What we set out to find was the biaxial strain in its plane that brought the work function of TiSnSe4 (single layer) to 5.88 eV within 0.01 eV, using PBEsol calculations in VASP. Only the settings 0, +0.8, +1.6 and +3.2 % are admissible for the calculations.

We started at 0 % and got 5.73 eV. That first run, at the outermost setting, gave a value that was too low. Nothing lay past it, so we went the other way to +0.8 %, and the result was 5.81 eV. Joining the last two results with a straight line pointed to about +1.50 % for the target. The run at +1.6 %, the nearest available setting, gave 5.88 eV. This was close enough to 5.88 eV, so no further runs were needed.